Screening point defects in crystals that contain gallium for a target defect formation energy

Search among 10 point defects in crystals that contain gallium for a defect formation energy of 2.58 eV, within 0.20 eV. Method: r2SCAN in GPAW, one candidate per run.

Maximum shift of a host atom from earlier calculations, by candidate:

\begin{tabular}{lrrr}
\hline
candidate & crystal structure & defect & max. shift of a host atom (Å) \\
\hline
Al2GaAs3 & P3m1 & As vacancy (next to 3 Al and 1 Ga), cell of 23 atoms & 0.6 \\
Al3GaSbAs3 & R3m & Ga vacancy, cell of 31 atoms & 0.6 \\
Ga2BiSe4 & P4/nnc & Cu interstitial, cell of 29 atoms & 0.1 \\
GaInAs2 & R3m & As vacancy (next to 1 Ga and 3 In), cell of 27 atoms & 0.5 \\
Al2GaSbAs2 & P3m1 & Ga-on-Al antisite (next to 1 As and 3 Sb), cell of 24 atoms & 0.0 \\
Li2GaRh & F-43m & Rh vacancy, cell of 31 atoms & 0.2 \\
AlGa4As5 & Cm & As vacancy (site 3 of 5), cell of 29 atoms & 0.7 \\
Li2Ga2SiGe & P-4m2 & Si vacancy, cell of 23 atoms & 2.1 \\
GaB5As6 & Pmm2 & B vacancy (site 3 of 3), cell of 23 atoms & 0.1 \\
Ga2SeS & – & S-on-Se antisite, sheet, cell of 36 atoms & 0.0 \\
\hline
\end{tabular}

The choice relies on earlier results for point defects in crystals that contain gallium: where the maximum shift of a host atom is larger, the defect formation energy is mostly higher.

The B vacancy in GaB5As6 is calculated first: 2.33 eV. The value is too low. The Rh vacancy in Li2GaRh, with a larger maximum shift of a host atom of 0.2 Å, comes next and gives 1.32 eV. Against the rule of thumb, the Rh vacancy in Li2GaRh lies further from the target. So maximum shift of a host atom does not decide alone. The search goes on. As the last result was too low, the search moved to a larger maximum shift of a host atom and took the As vacancy in AlGa4As5 (0.7 Å), giving 3.94 eV. A straight line through the last two results puts the target at a maximum shift of a host atom of about 0.4 Å. Nearest among those left: the As vacancy in GaInAs2 (0.5 Å), giving 2.53 eV. This crystal matches the target of 2.58 eV. The search ends after four runs.